This search covers 11 crystals of space group P3m1 that contain selenium. The target band gap is 0.60 eV, with a tolerance of 0.03 eV. One candidate at a time is calculated with PBEsol, using Quantum ESPRESSO. All structures had already been relaxed with PBE. This is a different method from the one used for the values. The mean atomic mass of all candidates is already available. It is listed below.

```
candidate     mean atomic mass (u)
MgPbTeSe                       110
ZnCd3Hg2Se5S                   103
Zn3CdSe4                        78
ZnPbTeSe                       120
ZnCdTeSe                        96
CdHgTeSe                       130
Zn5PbSe3S3                      72
Cd3Hg3Se5S                     114
Hg6Se5S                        136
YAuSe2                         111
MgCd3Se2S2                      73
```

Among crystals of space group P3m1 that contain selenium, a higher mean atomic mass mostly goes with a smaller band gap. Earlier results show this. We use it to choose the next candidate.

YAuSe2 is the first candidate. It gives a band gap of 0.00 eV. The value lies below the target. So the next candidate should have a lower mean atomic mass. We take MgCd3Se2S2, whose mean atomic mass is 73 u. The result is 0.85 eV. The last two results define a straight line. That line reaches the target at a mean atomic mass of about 84 u. Of the candidates left, Zn3CdSe4 is nearest (78 u). It yields 0.62 eV. This is within the tolerance of the target. This crystal is the one we were looking for.